Identifying a crystal with a specified minimum optical phonon frequency among crystals of three elements

The minimum optical phonon frequency of 8 crystals of three elements is calculated one candidate after another with PET-OMat-S in UPET, until one is within 4.00 cm⁻¹ of 39.10 cm⁻¹.

Earlier calculations provide the bulk modulus for all candidates, as listed below.

```
candidate  structure  bulk modulus (GPa)
Mn3CoSi4          R3               166.5
YPdC2           Amm2               131.1
Zr3Hf2Ga       P-6m2                94.8
Ti4NiP        P4/mcc               142.3
CoNiPd2         Pmmm               157.7
Sc4In3N7          Cm               179.8
TaNbSb2           Cm               130.6
MnFe2Pd3        P2/m               133.0
```

For crystals of three elements, earlier results indicate that the minimum optical phonon frequency is mostly higher when the bulk modulus is higher. This rule guided the next choice.

The search begins with Mn3CoSi4, which gives 187.42 cm⁻¹.

The value is above the target, and Zr3Hf2Ga, with a lower bulk modulus of 94.8 GPa, is tried next. It gives 40.62 cm⁻¹.

The search ends here, as this crystal fits the target. In total, two runs were made.